The question is at which biaxial strain in the (001) plane the density of InP (zinc blende) equals 4.650 g/cm³, to within 0.004 g/cm³. It is answered by PET-MAD-S 1.6 calculations carried out in UPET. Runs are available only at the following settings: -0.75, 0, +0.75 and +1.5 %.

First run: setting 0 %, result 4.706 g/cm³. Because stretching a crystal usually lowers its density, and the value obtained so far is too high, the search moves to +1.5 %. This run gives 4.651 g/cm³. The result agrees with the target of 4.650 g/cm³ within the tolerance. The search is complete after two runs.